Target for MgSiO3 (C2/c): a mean nearest-neighbour distance of 1.6820 Å, within 0.0010 Å. I change the biaxial strain in the (001) plane and calculate each setting with PET-MAD-S 1.6 in UPET 0.3.1. The settings open to me are -3, -1.5, 0, +1.5 and +3 %, and nothing else.

The first run, at 0 %, gives 1.6944 Å.

So far the result is too high. I know that stretching a crystal usually moves its atoms apart, so the next setting to try was -3 %. It gave 1.6815 Å. This is within tolerance, so the search ends after two runs.